Runs with MACE-MPA-0 in MACE 0.3.16 search for the strain along [11-20] under uniaxial stress that brings the density of SrIn2As2 (P6_3/mmc) to 5.383 g/cm³, within 0.005 g/cm³. At -3.6, -2.4, -1.2 and 0 % a run is possible, and at no other setting.

The first run, at 0 %, gives 5.282 g/cm³. Because stretching a crystal usually lowers its density, a value that is too low calls for a move toward −2.4 %. There the result is 5.348 g/cm³.

From the last two runs, a linear estimate gives roughly −3.7 %. −3.6 % is the nearest setting on offer, and it yields 5.382 g/cm³. That is within the tolerance of the target, so the search ends.